Calculations with SCAN in GPAW 26.7.0 are used to find which of 9 crystals of the WC type has a formation energy of −0.2940 eV/atom. Candidates are taken one by one, and a deviation of up to 0.0400 eV/atom is accepted. The mean nearest-neighbour distance of each candidate is known from earlier calculations:

| candidate | mean nearest-neighbour distance (Å) |
|---|---|
| NbP | 2.5376 |
| CuIr | 2.6273 |
| LiIr | 2.6138 |
| TaP | 2.5219 |
| MoP | 2.4493 |
| RhRu | 2.6528 |
| IrRu | 2.6550 |
| MgAl | 2.9830 |
| WP | 2.4471 |

For crystals of the WC type, earlier results show that the formation energy is mostly higher where the mean nearest-neighbour distance is larger. This helps in choosing which candidate to try.

1. First comes TaP, with a formation energy of −0.9624 eV/atom.
2. The value lies below the target, so the next candidate needs a larger mean nearest-neighbour distance. IrRu, with 2.6550 Å, gives −0.0372 eV/atom.
3. A straight line through the last two results reaches the target at a mean nearest-neighbour distance near 2.6181 Å. Next is LiIr, closest at 2.6138 Å, which gives −0.3052 eV/atom.

That matches the target of −0.2940 eV/atom, so this is the crystal sought. The search stops here.